Calculations with PBEsol in the unnamed code, one candidate at a time, are used to find which of 8 crystals of space group P4/nmm has a bulk modulus of 73.4 GPa, allowing 5.0 GPa. Earlier calculations already provide the mean nearest-neighbour distance of each candidate, listed in the table below.

| candidate | mean nearest-neighbour distance (Å) |
|---|---|
| In2SeS | 2.78 |
| LaRuC | 2.40 |
| NaAuSe | 2.86 |
| ZrTiAg | 2.83 |
| ZrWN | 2.19 |
| BaSrHfTiO6 | 2.15 |
| ZrCoBC | 1.83 |
| LaAuSb2 | 3.01 |

Past results for crystals of space group P4/nmm suggest that a larger mean nearest-neighbour distance mostly comes with a lower bulk modulus. The search leans on that tendency when picking candidates. The first candidate is ZrTiAg, and its bulk modulus comes out at 119.1 GPa. Since the value is above the target, the search moves to a crystal with a larger mean nearest-neighbour distance, namely LaAuSb2 (3.01 Å), which gives 74.8 GPa. That falls inside the tolerance, so this is the crystal the search set out to find.